## Matching a target volume per atom in La2Ru6SiGe3 (P-6m2) by varying the biaxial strain in the (0001) plane

The biaxial strain in the (0001) plane is sought at which the volume per atom of La2Ru6SiGe3 (P-6m2) reaches 17.247 Å³, within 0.030 Å³. This is answered by calculations with PBE in CP2K 2026.2. Calculations can be carried out at -3.6, -2.4, -1.2 and 0 %, and at no other settings.

The first run is made at 0 %. It gives 17.738 Å³. -1.2 % is chosen next. The reason is that the current value is too high and stretching a crystal usually gives it more volume. The run at -1.2 % gives 17.492 Å³. A straight line through the last two runs reaches the target at about -2.4 %. The nearest available setting is -2.4 %. It gives 17.260 Å³. The result is close enough to 17.247 Å³, and the search is complete.